The question was which of 12 crystals of space group Pm-3m had a linear thermal expansion coefficient at 300 K of 41.62 ×10⁻⁶/K, within 1.00 ×10⁻⁶/K. The linear thermal expansion coefficient at 300 K was calculated with PET-OMAD-S in UPET, one candidate at a time.

For each candidate, the Debye temperature was available from previous calculations, as the table shows.

| candidate | elastic Debye temperature (K) |
|---|---|
| TaO | 479.3 |
| ZrHf3N4 | 518.3 |
| K4H3Cl | 288.9 |
| Ba4TeSe3 | 192.1 |
| K4Br3Cl | 181.9 |
| Ba4TeS3 | 220.7 |
| ZrNb3C4 | 653.4 |
| K4BrCl3 | 212.8 |
| Pb4SeS3 | 197.3 |
| La4P3S | 240.6 |
| BaCa3S4 | 368.9 |
| Sc4AsP3 | 474.0 |

In choosing among the candidates, use was made of earlier results for crystals of space group Pm-3m: those with a higher Debye temperature had mostly shown a smaller linear thermal expansion coefficient at 300 K. The first candidate was TaO, whose linear thermal expansion coefficient at 300 K came out at 5.41 ×10⁻⁶/K. Since the result was too low, the search moved to K4Br3Cl, a crystal with a lower Debye temperature of 181.9 K. Its value was 42.38 ×10⁻⁶/K. The crystal examined last was accordingly the one being looked for.